We searched 10 crystals that contain calcium for a minimum direct gap of 3.792 eV (tolerance 0.100 eV), calculating one candidate after another with PBEsol in Quantum ESPRESSO. Earlier calculations give the formation energy of each candidate:

```
candidate        structure  formation energy (eV/atom)
CaS              rock salt                       −2.23
Ca2C          antifluorite                        0.30
SrCaTi2O6             P4mm                       −3.24
Ca5Te4O             I4/mmm                       −1.74
CaSnO3                 R-3                       −2.36
SrCa3Zn2N4            Amm2                       −0.75
BaCa2F6              P-3m1                       −3.89
CaCdCu4Sn2S8         P-42m                       −0.59
Ca3MgO4               Cmmm                       −2.92
CaCu2SiTe4           I-42m                       −0.33
```

Among earlier results for crystals that contain calcium, those with a higher formation energy mostly have a smaller minimum direct gap, which guides the choice here. The first candidate is CaCu2SiTe4, with a minimum direct gap of 1.170 eV. The value is too low, so the next candidate, CaS, has a lower formation energy (−2.23 eV/atom). It yields 3.004 eV. Linearly, the target should lie at a formation energy of about −3.05 eV/atom. The nearest remaining crystal is Ca3MgO4 (−2.92 eV/atom), which gives 3.900 eV. Too high. A higher formation energy should help, so CaSnO3 (−2.36 eV/atom) comes next, giving 3.386 eV. The closest result was 3.900 eV, obtained for Ca3MgO4. That is not close enough, as the results and the guiding rule indicate a formation energy between −2.92 eV/atom and −2.36 eV/atom, and no candidate left untried lies in that range. The search therefore closes without a result.